Sr2Ti2Sb2OF2 (I4/mmm): adjusting biaxial strain in the (001) plane to reach a set volume per atom

At what biaxial strain in the (001) plane does Sr2Ti2Sb2OF2 (I4/mmm) have a volume per atom of 19.66 Å³, within 0.02 Å³? r2SCAN runs in the unnamed code are used to find out. The available settings are 0, +0.75, +1.5 and +2.25 %, and nothing in between can be run.

Run one: +0.75 %, giving 19.79 Å³. So far the result is too high, and stretching a crystal usually gives it more volume. That points to 0 %, which gives 19.66 Å³. Here the search ends, since the result is within the tolerance.